The task is to find, among 10 crystals of space group F-43m that contain oxygen, a crystal with a minimum direct gap of 3.6 eV, within 0.1 eV. We calculate the minimum direct gap for one candidate after another, with WC in FLEUR. We take the crystal structures as relaxed earlier with PBEsol.

Each candidate comes with a known mean atomic mass, listed here.

| candidate | mean atomic mass (u) |
|---|---|
| KCaZrNbO6 | 35.9 |
| TiCO4 | 20.6 |
| BaNaZrBiO6 | 55.7 |
| KHfTiBiO6 | 57.0 |
| MgGa4CdO8 | 38.8 |
| NaHfTiBiO6 | 55.4 |
| MgAl4CdO8 | 26.6 |
| KCaZrBiO6 | 47.5 |
| MgIn4CdO8 | 51.7 |
| MgSc4CdO8 | 31.8 |

To choose among the candidates, we use a trend seen in earlier results for crystals of space group F-43m that contain oxygen: those with a higher mean atomic mass mostly show a smaller minimum direct gap. The calculation for NaHfTiBiO6 comes first and gives 1.3 eV. The result is below the target. We therefore choose a candidate with a lower mean atomic mass, namely MgAl4CdO8 at 26.6 u, and obtain 3.6 eV. This crystal is the one we were looking for, so the search ends here.